# Tuning the transverse strain of KSn2BiO6 (Amm2) by strain along [010] under uniaxial stress

At which strain along [010] under uniaxial stress does the transverse strain of KSn2BiO6 (Amm2) come to 0.447 %, within 0.060 %? We answer this with SevenNet-0+D3(BJ) calculations in SevenNet 0.13.0. Calculations are available only at -2, -1, +1 and +2 %.

The first run, at −1 %, gives 0.272 %.

It is known that a crystal that is stretched in one direction usually shrinks across it. As the result was too low, the search moved to −2 % and obtained 0.562 %. The search ends unsuccessfully: −2 % and −1 % are neighbours whose results enclose 0.447 %, yet both miss the tolerance. Interpolating linearly gives about −1.6 %. Of the two, −2 % is closer, at 0.562 %.